Finding the biaxial strain in the (110) plane that gives ScTaSi2O8 (I-4m2) a prescribed minimum direct gap

For ScTaSi2O8 (I-4m2), the minimum direct gap depends on the biaxial strain in the (110) plane. The aim is to find the setting that gives 4.368 eV within a tolerance of 0.009 eV, and rSCAN calculations in VASP are used for this. The crystal structures had been relaxed with PBEsol before these calculations were made. Only a limited set of settings is available for the calculations, namely -0.75, 0, +0.75 and +1.5 %.

The first run, at 0 %, gives 4.427 eV. As the result lies too high and one run gives no direction, a second calculation is carried out at -0.75 %. It yields 4.449 eV. Drawing a straight line through the two most recent results places the target at about +2.01 %. The calculation is carried out at +1.5 %, the setting closest to this, giving 4.349 eV. If the last two points are joined by a straight line, the target is met at roughly +1.07 %. At +0.75 %, the nearest setting that can be used, the result is 4.392 eV. The search is ended without success. Although 4.368 eV is bracketed by the results for +0.75 % and +1.5 %, both lie outside the tolerance. The best available setting is +1.5 %, with 4.349 eV, while interpolation suggests that the target would be reached at about +1.17 %.

The table below lists the runs described above, in the order in which they were performed.

```
strain (%),minimum direct gap (eV)
0,4.427
-0.75,4.449
1.5,4.349
0.75,4.392
```